# Target elastic constant C12 of HfB2 (P6/mmm) and the corresponding share of Hf replaced by Nb

For HfB2 (P6/mmm), the share of Hf replaced by Nb that brings the elastic constant C12 to 98.3 GPa within 3.0 GPa was sought through calculations with PET-OMAD-S in UPET. Results can be obtained at 0, 25, 75 and 100 %, and at no other settings.

The first run, at 25 %, gave 50.1 GPa. As the value was too low and the direction of change was not yet known, a second run was made at 100 %. It gave 99.3 GPa. As this falls within the tolerance, no further settings were examined.